### Setting the biaxial strain in the (001) plane to match a wanted volume per atom for Cs2LiInCl6 (P4/mmm)

At what biaxial strain in the (001) plane does Cs2LiInCl6 (P4/mmm) reach a volume per atom of 28.1 Å³, to within 0.1 Å³? To find out, we run PBEsol calculations in GPAW 26.7.0 at several settings. The set of settings that can be run is fixed to -1.6, -0.8, 0, +0.8 and +1.6 %.

To begin, we calculate at +1.6 %. The result is 28.4 Å³.

Running 0 % next gives 27.9 Å³. This setting was chosen because the value was too high and stretching a crystal usually gives it more volume.

Going by a straight line through the two latest results, the target should be at roughly +0.64 %. So we take +0.8 %, the nearest available, and obtain 28.1 Å³.

This is within the tolerance of the target, so the search stops here.

The table below lists every run described above, in the order they were carried out.

```
strain (%),volume per atom (Å³)
1.6,28.4
0,27.9
0.8,28.1
```